**Finding the pressure that gives ScInN2 (R-3m) the wanted static permittivity**

Which pressure gives ScInN2 (R-3m) a static permittivity of 46.87, within 0.50? Calculations with PBE in the unnamed plane-wave code will tell us. Here the choice is fixed in advance: a run is possible at 0, 2, 4, 6 and 8 GPa and at no other setting.

At 0 GPa, the first calculation comes out at 49.89. Look at where we started: an end of the range, and the value was already too high. Only one direction is left, so we go to 4 GPa, which gives 43.76.

A linear estimate from the last two runs points to about 2.0 GPa. Taking the nearest available setting, 2 GPa, we get 46.53. That is within the tolerance, so we stop.

Putting it all together, this table has each run in sequence, first to last.

```json
[
  {"pressure (GPa)": 0, "static relative permittivity": 49.89},
  {"pressure (GPa)": 4, "static relative permittivity": 43.76},
  {"pressure (GPa)": 2, "static relative permittivity": 46.53}
]
```